The task is to find the biaxial strain in the (0001) plane that brings the density of HfTiNbN3 (P3m1) to 9.425 g/cm³ within 0.010 g/cm³. I use optB88-vdW in CP2K for each run. Runs are only possible at -2.4, -1.6, -0.8 and 0 %.

A first run at 0 % yields 9.348 g/cm³. With the value too low, I use the fact that stretching a crystal usually lowers its density and pick −1.6 % next. This gives 9.502 g/cm³. I draw a straight line through the last two results. It meets the target near −0.80 %, so I run at −0.8 %, the closest setting, and get 9.428 g/cm³. That is close enough to the target of 9.425 g/cm³, and I stop.